I search 9 crystals that contain germanium for a band gap of 0.491 eV, within 0.100 eV. Each candidate gets its own optB86b-vdW calculation in VASP 6.6.1. For the structures, I rely on relaxations done with LDA before the present calculations.

For each candidate, the mean atomic mass is already known. The table gives it.

| candidate | structure | mean atomic mass (u) |
|---|---|---|
| Ge3N4 | P6_3/m | 39 |
| Si3Ge3Sn2C2 | R3m | 56 |
| WSiGe2O8 | Cmm2 | 40 |
| Si2GeN4 | Pm | 26 |
| GeO2 | P2_13 | 35 |
| Ge3N4 | I-43d | 39 |
| Os4Si3Ge | R3 | 115 |
| Si7Ge3 | Cm | 41 |
| Ru4Si3Ge | R3 | 70 |

Earlier results for crystals that contain germanium show that those with a higher mean atomic mass mostly have a smaller band gap, and I use that to guide the choice.

I start with GeO2, which gives 3.505 eV. That is too high, so I take a crystal with a higher mean atomic mass next: Ru4Si3Ge, whose mean atomic mass is 70 u. It gives 0.192 eV. Since the result lies below the target, I pick Si3Ge3Sn2C2, whose mean atomic mass is lower at 56 u. It gives 0.000 eV. The value for Si3Ge3Sn2C2 moves away from the target, which shows that the mean atomic mass is not the whole story. Since the result lies below the target, I pick Si7Ge3, whose mean atomic mass is lower at 41 u. It gives 0.537 eV. This meets the target 0.491 eV within the tolerance, and the search ends with this crystal.